This page records a search for the strain along [001] under uniaxial stress that gives LaScTa2O8 (Cm) a band gap of 3.337 eV, within 0.005 eV. All runs were made with PBE in CP2K. The calculations were done on structures that had previously been relaxed with PBEsol. The runs are restricted to -1.5, -0.75, 0, +0.75 and +1.5 %.

The first run is made at -0.75 %, and 3.364 eV is obtained.

The value is too high. Since the direction is not yet known, -1.5 % is tried next, and 3.337 eV is obtained.

Since the tolerance is satisfied, the search stops at this point, after two runs.